Which of 12 films with (010) faces reaches a net spin moment per atom of 2.39 μB, to within 0.08 μB? Candidates are calculated in turn with PBEsol in SIESTA 5.4.2. The crystal structures had been relaxed beforehand with PBE. The table below lists the density of states near the Fermi level of every candidate, taken from earlier calculations.

| candidate | crystal structure | film | DOS within 0.2 eV of the Fermi level (states/eV per atom) |
|---|---|---|---|
| TiV3O8(010) | Immm | 9.7 Å | 0.29 |
| CoNiCu(010) | Imm2 | 7.2 Å | 1.28 |
| FeCo(010) | P2_1/m | 4.0 Å | 0.95 |
| ZrTiCrN3(010) | Imm2 | 8.8 Å | 0.32 |
| Na2CoRuO4(010) | C2/m | 7.6 Å | 0.50 |
| VNi2(010) | Immm | 5.3 Å | 1.49 |
| FeCoB2(010) | Pmc2_1 | 11.8 Å | 0.74 |
| CrNiTe2(010) | Imm2 | 5.7 Å | 0.85 |
| Fe4Ni(010) | Fmmm | 6.0 Å | 0.97 |
| TiVO4(010) | Cmmm | 6.6 Å | 0.25 |
| MnFeCo2(010) | Immm | 4.1 Å | 0.94 |
| Fe3CoNi2(010) | C2/m | 5.4 Å | 1.13 |

The choice is guided by earlier results for films with (010) faces: in these, a higher density of states near the Fermi level mostly comes with a larger net spin moment per atom.

Calculation starts with FeCo(010), whose net spin moment per atom comes out at 2.30 μB. The value is too low, which points to a higher density of states near the Fermi level. The next candidate, Fe4Ni(010) at 0.97 states/eV per atom, gives 2.33 μB. This crystal is the one sought, which ends the search after two runs.